Debye temperature among crystals that contain boron

Among 11 crystals that contain boron, which has a Debye temperature of 682.8 K, within 10.0 K? We calculate the Debye temperature for one candidate after another with PET-OMat-S in UPET 0.3.1.

For each candidate, the mean nearest-neighbour distance from earlier calculations is:

| candidate | structure | mean nearest-neighbour distance (Å) |
|---|---|---|
| MnWB2 | Amm2 | 2.0385 |
| Al3In2BN6 | P1 | 1.8213 |
| Th2FeReB8 | Amm2 | 2.0110 |
| Nb4BP2N | P-3m1 | 2.3391 |
| YRh3B | Pm-3m | 2.2725 |
| B7Sb2As2P3 | R3m | 2.0453 |
| Al3BP2N2 | Pm | 1.8707 |
| Al4GaBN6 | P3m1 | 1.8211 |
| VBO3 | R-3c | 1.5227 |
| FeCoB2 | Pbcm | 1.9748 |
| Al3BSbP3 | P3m1 | 2.3186 |

The choice is guided by a trend seen in earlier results for crystals that contain boron: a larger mean nearest-neighbour distance mostly comes with a lower Debye temperature.

The first run concerns Al3BSbP3 and gives 406.5 K. The result is below target, so a smaller mean nearest-neighbour distance is called for. Al4GaBN6 has 1.8211 Å and comes out at 680.8 K. Since this agrees with the target 682.8 K, the crystal sought has been found.